Using rigid-ion Morse in LAMMPS, we look for the biaxial strain in the (0001) plane at which MgTiO3 (R-3) reaches a volume per atom of 10.9 Å³, allowing 0.1 Å³ either way. Runs can only be done at the following settings: -2, -1, 0, +1 and +2 %.

At −2 %, the first calculation gives 10.3 Å³. The value so far is too low. Since stretching a crystal usually gives it more volume, the next setting to try is −1 %, and it gives 10.4 Å³. The step helped but did not get us there, so we push on to 0 %, which gives 10.6 Å³. Right direction, but still short of the target. We continue to +2 % and get 10.9 Å³. This falls inside the tolerance, so the search is finished.